## Tuning the band gap of SrSiGePbO6 (Pmmm) by biaxial strain in the (001) plane

For SrSiGePbO6 (Pmmm), we look for the biaxial strain in the (001) plane that gives a band gap of 0.8 eV within 0.1 eV, using PBE+D3 calculations in VASP 6.6.1. Before these calculations, we relax the crystal structures with PBEsol. Runs are possible only at -1.5, 0, +1.5 and +3 %, and the search therefore stays within this set.

We begin with a run at 0 %. It gives 0.5 eV. This is too low, and one run does not show which way to go, so we make a second run at -1.5 %. It gives 0.8 eV. This is close enough to the target of 0.8 eV, and the protocol ends after two runs.